The aim is to find the biaxial strain in the (001) plane at which the in-plane stress of Mo2N (I4_1/amd) reaches -11.4 GPa, within 1.0 GPa. This is determined by calculations with r2SCAN in VASP 6.6.1. Runs are restricted to the settings -2, -1, +1 and +2 %.

At -1 %, the first run yields -5.1 GPa. At this stage the result was too high. It is known that more stretching needs more tensile stress. Accordingly, the search moved to -2 %, where the calculated value was -11.1 GPa. This result lies within the tolerance, and the search ended.